Using VASP at the PBEsol level, we searched for the strain along [001] under uniaxial stress giving Ga5InN6 (Cm) a band gap of 1.126 eV, within 0.010 eV. The settings open to us are limited to 0, +1, +2 and +3 %.

Starting at 0 %, we obtain 1.201 eV.
Starting from an extreme setting gave a value above the target. That leaves only the settings on one side, and +2 % comes next, at 1.052 eV.
Drawing a straight line through the last two results suggests about +1.0 %. The nearest setting we can use is +1 %, giving 1.130 eV.
Close enough to 1.126 eV, so the search is complete.